The question is which of 13 crystals of three elements has a Debye temperature of 330.90 K, within 20.00 K. To answer it, the Debye temperature is calculated with SevenNet-0 in SevenNet 0.13.0, one candidate after the other.

For each candidate, the mean nearest-neighbour distance is already available from earlier calculations.

```
candidate  structure  mean nearest-neighbour distance (Å)
Al2CoCu       P4/mmm                                2.502
ZrNiSi2       Pmn2_1                                2.489
Hf8C3N3           Cm                                2.251
CaMgSe2       P4/mmm                                2.869
InNi2Sb        P-6m2                                2.544
Ga2GeSe        I-42d                                2.492
Ti2CN         P4/mmm                                2.143
Fe2CoPt         Cmmm                                2.579
Ir3RuO8          R-3                                2.013
Ca2SbF        P4/mmm                                2.653
Sc3InN4         R-3m                                2.263
FeNi2Cu         P2/m                                2.453
YSc2N3          Immm                                2.273
```

The choice here is guided by earlier results for crystals of three elements: a larger mean nearest-neighbour distance mostly comes with a lower Debye temperature.

First in line is Sc3InN4, with a calculated value of 590.48 K. The result lies above the target. The next candidate therefore has a larger mean nearest-neighbour distance: Fe2CoPt, at 2.579 Å, which gives 320.06 K. With this result, the search has found its crystal after two runs.